Selecting from films with (11-20) faces that contain oxygen by their work functions

The target is a work function of 3.500 eV, with a tolerance of 0.100 eV, and the candidates are 13 films with (11-20) faces that contain oxygen. Their work function is calculated one by one with r2SCAN in the unnamed code.

For each candidate, the mean nearest-neighbour distance is already known from earlier calculations. These values are listed below.

<table>
<tr><th>candidate</th><th>crystal structure</th><th>film</th><th>mean nearest-neighbour distance (Å)</th></tr>
<tr><td>BaRu2O6(11-20)</td><td>P-31m</td><td>7.9 Å</td><td>1.9271</td></tr>
<tr><td>Ti6NO2(11-20)</td><td>P-31m</td><td>10.2 Å</td><td>2.0392</td></tr>
<tr><td>La2CoCuO6(11-20)</td><td>R-3</td><td>5.5 Å</td><td>1.9410</td></tr>
<tr><td>LiOsO3(11-20)</td><td>R-3c</td><td>7.6 Å</td><td>1.8564</td></tr>
<tr><td>LiTiO2(11-20)</td><td>R-3m</td><td>4.3 Å</td><td>1.9281</td></tr>
<tr><td>TiAlBi2O6(11-20)</td><td>R-3</td><td>8.3 Å</td><td>1.9445</td></tr>
<tr><td>NaMoO2(11-20)</td><td>R-3m</td><td>7.1 Å</td><td>2.1036</td></tr>
<tr><td>InCuO2(11-20)</td><td>P3m1</td><td>7.0 Å</td><td>1.9648</td></tr>
<tr><td>RuO3(11-20)</td><td>P6_322</td><td>9.4 Å</td><td>1.8068</td></tr>
<tr><td>WO3(11-20)</td><td>P6/mmm</td><td>5.0 Å</td><td>1.8069</td></tr>
<tr><td>Mo2O3(11-20)</td><td>R-3c</td><td>9.3 Å</td><td>2.0143</td></tr>
<tr><td>MoGeO2(11-20)</td><td>R-3m</td><td>4.2 Å</td><td>2.0512</td></tr>
<tr><td>SrZrO2(11-20)</td><td>R3m</td><td>3.6 Å</td><td>2.1850</td></tr>
</table>

Earlier results for films with (11-20) faces that contain oxygen indicate that a larger mean nearest-neighbour distance mostly goes together with a smaller work function. The choice of candidates was based on this.

1. The first candidate is LiOsO3(11-20), and its work function comes out as 5.241 eV.
2. With the result too high, Mo2O3(11-20) is chosen next for its larger mean nearest-neighbour distance of 2.0143 Å. It gives 4.032 eV.
3. The last two results define a straight line that reaches the target at a mean nearest-neighbour distance of about 2.0838 Å. Of the candidates not yet calculated, NaMoO2(11-20) (2.1036 Å) is closest, and its result is 2.449 eV.
4. A linear estimate from the two most recent results places the target near a mean nearest-neighbour distance of 2.0443 Å. Among the crystals left, Ti6NO2(11-20), with 2.0392 Å, is closest and yields 3.517 eV.

Since this lies within the tolerance, the crystal in question is the one sought, and the search stops after four runs.